The goal: among 9 crystals of three elements, find a net spin moment per atom of 1.392 μB. Within 0.040 μB is fine. The net spin moment per atom comes from r2SCAN, run in VASP 6.6.1, candidate by candidate. Structures first, then these numbers. The structures were relaxed with PBE.

Earlier calculations gave the density of states near the Fermi level for every candidate. The table lists them.

| candidate | structure | DOS within 0.2 eV of the Fermi level (states/eV per atom) |
|---|---|---|
| LaFeO3 | cubic perovskite | 0.31 |
| MgFeO2 | P4/mmm | 0.28 |
| MnCrSb2 | P-3m1 | 0.41 |
| MnFeCo | I4mm | 0.73 |
| Cr2GaCo | Heusler | 1.08 |
| FePdPt | P3m1 | 0.68 |
| MnFe2Ni3 | P2/m | 0.64 |
| Fe3CoNi2 | C2/m | 0.82 |
| VCdN2 | R-3m | 0.25 |

Earlier results on crystals of three elements tell us something. Densities of states near the Fermi level and net spin moments per atom mostly rise together there. A higher density of states near the Fermi level points to a larger net spin moment per atom. That guides the search.

The first run is VCdN2, and it gives 0.250 μB. Too low. So next we want a higher density of states near the Fermi level. That's MnFeCo, at 0.73 states/eV per atom. It gives 2.525 μB. Draw a straight line through the last two results. Target at a density of states near the Fermi level of about 0.49 states/eV per atom. So we take MnCrSb2, whose density of states near the Fermi level is 0.41 states/eV per atom. That gives 1.674 μB. From the last two points, a straight line gives a density of states near the Fermi level of roughly 0.30 states/eV per atom. LaFeO3 is closest among the rest, at 0.31 states/eV per atom. We get 0.818 μB. Here is where the search stands after four runs. Going by the results and the rule that guided us, the crystal we want should have a density of states near the Fermi level between 0.31 states/eV per atom and 0.41 states/eV per atom. No candidate left to try sits in that window. The closest result was for MnCrSb2, with 1.674 μB.